For Ru3Re (P6_3/mmc), we search for the biaxial strain in the (10-10) plane that gives a density of 14.504 g/cm³ within 0.020 g/cm³. The calculations use PBEsol in VASP. The available settings are 0, +0.75, +1.5 and +2.25 %, and no others.

We start at 0 % and obtain 14.953 g/cm³. The current result is too high. It is known that stretching a crystal usually lowers its density. The search accordingly steps to +0.75 %, where the value becomes 14.803 g/cm³. A straight line through the two latest results crosses the target near +2.25 %. We therefore calculate at +2.25 %, the nearest setting, and get 14.504 g/cm³. This lies within the tolerance of the target, so the search ends.